Runs with PET-OMAD-S in UPET are used to find the share of K replaced by Na at which K (bcc) reaches a mean nearest-neighbour distance of 4.086 Å. A deviation of up to 0.040 Å is accepted. The settings available for runs are 0, 25, 50, 75 and 100 %, and no others.

A run at 0 % comes first. It gives 4.509 Å. The first run sat at the edge of the available settings. Its value came out too high. All remaining candidates lie on one side, and 25 % is next. It yields 4.286 Å. Drawing a straight line through the last two results gives about 47 %. The nearest setting we can use is 50 %. There the value is 4.083 Å. The run at 50 % gives 4.083 Å, which meets the target of 4.086 Å. The search took three runs.